# Search among crystals of space group Pmm2 that contain gold for a wanted longitudinal speed of sound

Among 11 crystals of space group Pmm2 that contain gold, we looked for a crystal with a longitudinal speed of sound of 5.34 km/s, within 0.06 km/s. Each candidate was calculated separately with MACE-MPA-0 in MACE. Earlier calculations had given the mean nearest-neighbour distance for every candidate. The values were as follows.

| candidate | mean nearest-neighbour distance (Å) |
|---|---|
| InCuAgAu | 2.84 |
| LaCeAu2Bi2Sb2 | 3.11 |
| In3Au3Sb2 | 2.79 |
| CuAu2Pd3Sn2 | 2.84 |
| Ni2AgAu | 2.72 |
| CoAgAu2 | 2.82 |
| FeCo2Ni4Au | 2.52 |
| Sc2GaAuGe2 | 2.67 |
| CsRb5Au2Ge8 | 2.94 |
| Ag2AuSn | 2.97 |
| CeAuBiSb | 3.11 |

Previous results for crystals of space group Pmm2 that contain gold pointed to a lower longitudinal speed of sound in those with a larger mean nearest-neighbour distance, and this served as the guide for the search.

1. We started with CsRb5Au2Ge8, which gave 2.53 km/s.
2. That was too low, so a crystal with a smaller mean nearest-neighbour distance came next: FeCo2Ni4Au, whose mean nearest-neighbour distance was 2.52 Å. It gave 5.38 km/s.

That result matched 5.34 km/s within the tolerance, so the search stopped after two runs.